At what share of Pb replaced by Ge does the lattice parameter a of SnPb3Se4 (Pm-3m) reach 6.060 Å, to within 0.020 Å? This is answered with a series of PBEsol calculations in VASP. Calculations can be carried out only at 0, 33.3, 66.7 and 100 %, so any answer is restricted to these settings.

At 66.7 %, the initial run yields 5.829 Å.

Since the value is too low and one run gives no sense of direction, 0 % is tried next. The result is 6.068 Å.

This lies within the tolerance, so the search ends.